Exercise: at which biaxial strain in the (001) plane does the minimum direct gap of BaMoO4 (I4_1/a) reach 6.098 eV, within 0.007 eV? We answer this with calculations using B3PW91 in VASP. All structures were first relaxed. This was done with HSE06. Only the following settings can be computed: -3, -1.5, 0, +1.5 and +3 %.

At +3 %, the first calculation gives 5.963 eV. Step 2. The value from the first run is too low. That run used an end setting, so all remaining settings lie on one side of it. We take +1.5 % next. The result is 5.981 eV. The value moved toward the target but did not reach it. So we continue to 0 %. It gives 6.009 eV. A straight line through the last two runs reaches the target at about -4.8 %. The nearest setting available is -3 %. It gives 6.095 eV. This value is close enough to the target of 6.098 eV. The search stops here.